Finding the pressure that gives Cd5Se2S3 (R3m) a target minimum direct gap

Task: find the pressure at which the minimum direct gap of Cd5Se2S3 (R3m) reaches 2.171 eV, within 0.008 eV. Each run calculates the minimum direct gap with mBJ in VASP. Crystal structures come from a prior relaxation with PBEsol. Calculations can be run at 0, 2, 4 and 8 GPa and at no other settings.

The first run, at 0 GPa, gives 2.121 eV. The value from the first run, made at an end of the range, is too low. The settings left all lie on one side. The next run uses 2 GPa and yields 2.169 eV. That is close enough to 2.171 eV, and no further runs are made.